## Finding the biaxial strain in the (001) plane that sets the mean nearest-neighbour distance of Si2GeSn (P-4m2)

At which biaxial strain in the (001) plane does the mean nearest-neighbour distance of Si2GeSn (P-4m2) reach 2.423 Å, within 0.002 Å? Calculations with LDA in Quantum ESPRESSO 7.5 answer this. Only the values -2.4, -1.2, 0, +1.2 and +2.4 % can be sampled in the calculations.

The starting point is 0 %. It gives 2.449 Å. The value is too high at this point. We moved to −1.2 %, since stretching a crystal usually moves its atoms apart. The new value is 2.437 Å. A straight line through the last two runs reaches the target at about −2.6 %. The nearest available setting is −2.4 %, which gives 2.424 Å. This result lies close enough to the target of 2.423 Å. The search stops after three runs.